## Tuning the minimum direct gap of AlGaCu2O4 (Imm2) by biaxial strain in the (001) plane

The aim is to find the biaxial strain in the (001) plane that brings the minimum direct gap of AlGaCu2O4 (Imm2) to 1.37 eV, to within 0.01 eV. Calculations use PBEsol in Quantum ESPRESSO. Only the settings -1, -0.5, 0, +0.5 and +1 % are available for runs.

A first run at 0 % returns 1.50 eV. The value is above the target. With only one point, the direction is unclear, so we try -1 % and get 1.62 eV. From a straight line through the two latest results, the target should lie near +1.08 %. The closest setting, +1 %, gives 1.37 eV. The target of 1.37 eV is thus met within the tolerance after three runs.